### Defect formation energy across point defects in crystals that contain niobium: looking for a match

I want to find which of 14 point defects in crystals that contain niobium has a defect formation energy of 4.356 eV, within 0.200 eV. I calculate the defect formation energy for one candidate at a time with PET-MAD-S 1.6 in UPET.

Listing the maximum shift of a host atom of each candidate, taken from calculations done before:

| candidate | crystal structure | defect | max. shift of a host atom (Å) |
|---|---|---|---|
| Ti5Nb | P6/mmm | Ti-on-Nb antisite, cell of 36 atoms | 0.009 |
| LiNbSO | Pmm2 | Li vacancy, cell of 31 atoms | 0.144 |
| Nb2Mo2Si5Ge3 | Amm2 | Ge vacancy (site 3 of 3), cell of 35 atoms | 0.128 |
| NbMoCN | P3m1 | Mo vacancy, cell of 35 atoms | 0.112 |
| TiNb2CN2 | I4mm | Ti vacancy, cell of 29 atoms | 0.117 |
| TiNbAlC | P-3m1 | C vacancy (next to 6 Ti), cell of 31 atoms | 0.060 |
| NbSeS | – | Se-on-Nb antisite, sheet, cell of 36 atoms | 0.325 |
| ZrTa2Nb3N6 | Cm | N vacancy (next to 3 Nb and 3 Ta), cell of 35 atoms | 0.056 |
| TaNbN | P31m | N vacancy (site 1 of 2), cell of 26 atoms | 0.023 |
| NbN | WC type | N interstitial, cell of 37 atoms | 0.671 |
| Nb2PC | P6_3/mmc | P-on-C antisite, cell of 32 atoms | 0.179 |
| NbW2Mo | C2/m | Nb-on-Mo antisite, cell of 32 atoms | 0.023 |
| TaNb2N3 | P-6m2 | N interstitial, cell of 25 atoms | 0.666 |
| Nb8As3P5 | Cm | As interstitial, cell of 33 atoms | 1.928 |

I go by a trend among point defects in crystals that contain niobium: a larger maximum shift of a host atom usually comes with a higher defect formation energy. The first candidate is the N vacancy in TaNbN, and its defect formation energy comes out as 3.464 eV. That is too low, so next is a crystal with a larger maximum shift of a host atom: the Se-on-Nb antisite in NbSeS, at 0.325 Å. It gives 4.297 eV. The result for the Se-on-Nb antisite in NbSeS, 4.297 eV, is close enough to 4.356 eV. That took two runs.